Goal: which of 8 films that contain aluminium has an electron affinity of 3.842 eV, within 0.060 eV? Electron affinity calculated one candidate at a time, with TASK in VASP. Before these runs, all structures were relaxed with HSE06. Known from earlier runs: the band gap of each candidate. See the table.

```
candidate	crystal structure	film	band gap (eV)
Al4GaAsP4(010)	Cm	7.8 Å	2.2
AlCdAsSe(11-20)	R3m	6.2 Å	1.9
InAlN2(100)	Pna2_1	8.6 Å	2.1
Sr3Al2O6(101)	I4/mmm	3.7 Å	4.4
Al4Sb2AsP(010)	Cm	10.4 Å	1.4
SrAlGaSe4(100)	P4/nbm	3.8 Å	3.7
ZnAlAsSe(11-20)	R3m	6.0 Å	1.8
NbAlO4(010)	P2_12_12	9.9 Å	3.4
```

For films that contain aluminium, a larger band gap mostly goes with a smaller electron affinity. That is from earlier results. We use it to pick the next candidate.

Started with NbAlO4(010). Got 3.297 eV. Under target, so smaller band gap next. Candidate Al4GaAsP4(010), band gap 2.2 eV. Result: 3.815 eV. This is the crystal we were looking for. The search ends.